The aim is to find the pressure at which Ca2TaBiO6 (I4/m) has a band gap of 3.558 eV to within 0.010 eV, using HSE06@PBE in GPAW. Before the calculations, the structures were relaxed using PBE. The settings open to us are limited to 0, 2.5, 5 and 10 GPa.

At 0 GPa the result is 3.744 eV. Starting from an extreme setting gave a value above the target. That leaves only the settings on one side, and 2.5 GPa comes next, at 3.699 eV.

Drawing a straight line through the last two results suggests about 10.3 GPa. The nearest setting we can use is 10 GPa, giving 3.554 eV. Close enough to 3.558 eV, so the search is complete.